Using PBEsol+U in Quantum ESPRESSO, candidates from 12 crystals of three elements are calculated one after the other until one has a minimum direct gap within 0.10 eV of 0.94 eV. From earlier runs, the mean nearest-neighbour distance of each candidate is as follows.

| candidate | structure | mean nearest-neighbour distance (Å) |
|---|---|---|
| BaTiO3 | P3m1 | 2.1159 |
| Zn3CdSe4 | P-4m2 | 2.4707 |
| Cd4Se3S | P-43m | 2.5772 |
| TiZnF6 | R-3 | 1.8939 |
| InCuSe2 | P6_3/mmc | 2.3741 |
| ZnHgS2 | P3m1 | 2.3847 |
| MgZn3Se4 | P-4m2 | 2.4623 |
| SnSiO4 | Cmmm | 1.8383 |
| PbTiO3 | Amm2 | 2.0076 |
| MgZnO2 | P3m1 | 1.9753 |
| ZrTiO4 | I-4m2 | 1.9838 |
| MgCd2O3 | P-3m1 | 2.2460 |

Among crystals of three elements, a larger mean nearest-neighbour distance has mostly gone with a smaller minimum direct gap in earlier results, so the choice is made with that in mind. A first calculation on MgZn3Se4 returns 1.54 eV. The result lies above the target, so the search moves to a larger mean nearest-neighbour distance. Cd4Se3S, at 2.5772 Å, gives 0.55 eV. The linear estimate from the last two results is a mean nearest-neighbour distance of about 2.5319 Å. Of the crystals left, Zn3CdSe4, at 2.4707 Å, is nearest, and it gives 0.98 eV. Found it. This crystal meets the tolerance after three runs.